# Finding the share of Ge replaced by Sn that gives Si5Ge3 (Amm2) the right formation energy

Calculations with r2SCAN in VASP are used to track down the share of Ge replaced by Sn at which the formation energy of Si5Ge3 (Amm2) comes to 0.008 eV/atom, allowing a margin of 0.008 eV/atom. Because runs can only be performed at 0, 33.3, 66.7 and 100 %, the question comes down to choosing among these settings.

Starting at 33.3 %, the calculation returns 0.077 eV/atom.

That is too high, but a single run does not reveal which way to go, so a second run follows at 66.7 %. It gives 0.098 eV/atom.

That moved away from the target, so the search turns around and tries 0 % on the other side, obtaining 0.013 eV/atom.

That falls inside the tolerance, which brings the search to a close.